### Target band gap: a search among crystals of space group P3_121

Candidates: 8 crystals of space group P3_121. Wanted: a band gap of 3.75 eV, tolerance 0.10 eV. The band gap is computed candidate by candidate with PBE in GPAW. Before these calculations, the geometries were relaxed with LDA. Known mean atomic mass of each candidate:

```
candidate  mean atomic mass (u)
GeO2                      34.88
Te                       127.60
HfO2                      70.16
GaPO4                     27.45
TaGaO4                    52.44
SnO2                      50.24
SiO2                      20.03
TiO2                      26.62
```

Among crystals of space group P3_121, a higher mean atomic mass mostly goes with a smaller band gap. This is known from earlier results. The search uses it to pick candidates.

1. The search starts with SnO2, which gives 1.59 eV.
2. The value is too low, so the search moves to a lower mean atomic mass. SiO2 has 20.03 u, and its result is 6.04 eV.
3. By a straight line through the last two points, the target lies at a mean atomic mass of about 35.58 u. The next pick is GeO2 (34.88 u), which gives 3.69 eV.

This is the crystal the search was for. The search ends.